The search is for a crystal among 9 crystals that contain oxygen whose density is 8.09 g/cm³ within 0.20 g/cm³. Calculations with PBE+rVV10L in VASP are done for one candidate at a time. Already known for each candidate is the mean atomic mass, as listed here:

| candidate | structure | mean atomic mass (u) |
|---|---|---|
| PtTeO | P3m1 | 113 |
| MgZnO2 | P-4m2 | 30 |
| SnSiO4 | F-43m | 35 |
| Ti2N2O | Cmc2_1 | 28 |
| WO3 | ReO3 type | 58 |
| LiNbO3 | R-3c | 30 |
| ZnSiO3 | R-3 | 28 |
| ZrTiPb2O6 | P4/mmm | 65 |
| HfNbO4 | P-4m2 | 56 |

The choice was guided by a trend seen in earlier results for crystals that contain oxygen: a higher mean atomic mass mostly comes with a higher density.

Starting with ZnSiO3, a value of 5.08 g/cm³ is found. The value is too low. A candidate with a higher mean atomic mass, WO3 at 58 u, was calculated next and yields 6.86 g/cm³. Too low a value is obtained, so the search moves to a higher mean atomic mass. ZrTiPb2O6, at 65 u, gives 8.03 g/cm³. With the target of 8.09 g/cm³ matched within tolerance, the search ends at this crystal after three runs.